**Searching single layers for a target electron affinity**

Among 12 single layers, the search looks for an electron affinity of 4.34 eV, within 0.04 eV. Each candidate receives its own calculation with PBE+D3 in GPAW. The geometries rest on a prior relaxation with PBE, a different method from the one used for the values. Earlier calculations provide the band gap of every candidate. The table shows these values.

| candidate | band gap (eV) |
|---|---|
| Ga2In4Se3S3 | 1.510 |
| Sb2Se3 | 0.566 |
| Sb4SeS5 | 0.653 |
| Sb2Te3 | 0.774 |
| BiSb5Se9 | 0.503 |
| Sb4Te5S | 0.821 |
| Sb2SeS2 | 0.722 |
| BiCl3 | 3.317 |
| Sb4Se5S | 0.529 |
| BiBr3 | 2.963 |
| Be2SnSe6O | 1.422 |
| BiI3 | 2.572 |

In earlier results for single layers, the electron affinity is mostly smaller when the band gap is larger. The candidates are chosen with this in mind.

The search starts with BiSb5Se9, whose electron affinity comes out at 5.00 eV.

The value is too high, so BiI3, with a larger band gap of 2.572 eV, comes next and gives 4.03 eV.

That is too low, so the next candidate has a smaller band gap: Ga2In4Se3S3, with a band gap of 1.510 eV. It gives 4.37 eV.

This matches the target of 4.34 eV, and the search ends after three runs.